**Finding a target elastic constant C44 among crystals that contain aluminium**

To find, among 12 crystals that contain aluminium, the one with an elastic constant C44 of 79 GPa, within 3 GPa, I calculated the candidates one by one using PET-OMat-S in UPET 0.3.1. The following table gives the formation energy of all the candidates, as found in earlier calculations.

```
candidate             formation energy (eV/atom)
TiNbAl2Co4 (P4/mmm)                       -0.526
Al8Co3Ni4Rh (P4/mmm)                      -0.673
Al5Ru (R-3c)                              -0.277
AlPd (CsCl type)                          -0.870
Al3CuPd3Pt (P4mm)                         -0.753
Al6PN5 (P3m1)                             -1.168
Al2GaAsN2 (I-4m2)                         -0.539
Y2AlCo2As (P4mm)                          -0.637
NbAl2Ni (I-4m2)                           -0.276
Al2Cu5Ag (R-3m)                           -0.119
TiAlCo (P3m1)                             -0.135
Al2TlP3 (I-4m2)                           -0.327
```

The choice was guided by earlier results for crystals that contain aluminium, where those with a higher formation energy mostly have a lower elastic constant C44.

The search began with TiAlCo, at 33 GPa. Since the result was below the target, I moved to Al2GaAsN2, with a lower formation energy of -0.539 eV/atom, and got 81 GPa. That matches 79 GPa, so this crystal is the one the search was after.